The goal is a bulk modulus of 41.2 GPa, within 4.0 GPa, among 13 crystals that contain gallium. We calculate candidates one by one with PBEsol in the unnamed code. We start from the formation energy of each candidate, which earlier calculations provide. These values appear in the table below.

```
candidate             formation energy (eV/atom)
Ba2GaSbO6 (P4/mmm)                        -2.240
Ga2In5Sb7 (R3m)                           -0.072
Y2AlGaNi8 (Cmmm)                          -0.514
BaAlGa (P-6m2)                            -0.352
Mg2GaAgSe4 (I-42m)                        -0.808
Al3GaInSb5 (R3m)                          -0.096
Al4GaCu5 (P4/mmm)                         -0.134
Ga4In4Bi3SbAs4 (R3m)                      -0.081
AlGa4N5 (R3m)                             -0.752
Al2Ga3Sb4As (Imm2)                        -0.143
Ga6SbAs2P3 (Pm)                           -0.298
Sc2GaAg (P4/mmm)                          -0.491
MgZnGaAgS4 (I-4)                          -0.828
```

We choose candidates using a trend from earlier results for crystals that contain gallium: where the formation energy is higher, the bulk modulus is mostly lower.

Our first calculation, for MgZnGaAgS4, yields 69.8 GPa.

This is too high, so we move to a crystal with a higher formation energy: Sc2GaAg, with -0.491 eV/atom. It gives 90.3 GPa.

The result for Sc2GaAg runs against the rule of thumb, so other factors besides the formation energy play a part. Since the value is too high, we try Ga2In5Sb7, which has a higher formation energy (-0.072 eV/atom). It gives 44.6 GPa.

This crystal matches the target of 41.2 GPa, and the search ends.